Setting pressure to reach a chosen band gap in Mg2SeS (P3m1)

This brief records a search for the pressure that brings the band gap of Mg2SeS (P3m1) to 4.51 eV, to within 0.02 eV, using mBJ as implemented in VASP 6.6.1. The geometries were not optimised in these runs but taken from relaxations performed with PBE. The runs were restricted to 0, 2, 4 and 6 GPa, and no other settings can be evaluated.

A first calculation is made at 0 GPa, with the result 4.19 eV. An extreme setting was used for the first run, and the resulting value fell short of the target. The remaining settings all lie on one side of it. Of these, 4 GPa came next and gave 4.50 eV. This meets the target within the tolerance. The search concludes after two runs.